# Dependence of the minimum direct gap of Li8SiGeO8 (Amm2) on strain along [010] under uniaxial stress

We searched for the strain along [010] under uniaxial stress at which the minimum direct gap of Li8SiGeO8 (Amm2) equals 4.44 eV to within 0.01 eV. All runs used PBE as implemented in VASP. The accessible settings are restricted to -0.5, 0, +0.5 and +1 %.

At +1 %, the first calculation gave 4.41 eV. At the end of the range, the first run fell short of the target. This leaves only settings on one side as candidates. We therefore turn to +0.5 %. It gives 4.44 eV. This lies within the tolerance of the target value. No further runs are needed.